This report covers a search among 14 crystals of space group R-3m for a minimum direct gap of 3.14 eV within 0.10 eV. Each candidate is calculated separately with PBE in SIESTA 5.4.2. Prior to these calculations, all structures had been relaxed with PBEsol.

The known mean atomic mass of each candidate is listed below.

| candidate | mean atomic mass (u) |
|---|---|
| ScTlSe2 | 101.82 |
| LaAlH6 | 21.49 |
| Rb4PdPt | 107.23 |
| Mg2Al3InO8 | 26.60 |
| Cs4PdPt | 138.86 |
| YZnPO | 50.31 |
| InTlS2 | 95.83 |
| HfGeO4 | 52.52 |
| Zr2Hf3O10 | 58.53 |
| Al4C3 | 20.57 |
| Pb5Te4Se | 162.54 |
| K4PdPt | 76.32 |
| LaSb5O12 | 52.21 |
| Zr3SiO8 | 35.81 |

For crystals of space group R-3m, earlier results link a higher mean atomic mass to a mostly smaller minimum direct gap. The next candidate is chosen on that basis.

1. Rb4PdPt is calculated first and gives 0.93 eV.
2. Too low. Moving to a lower mean atomic mass, LaAlH6 (21.49 u) is calculated and yields 3.08 eV.

The search ends here with this crystal. Total: two runs.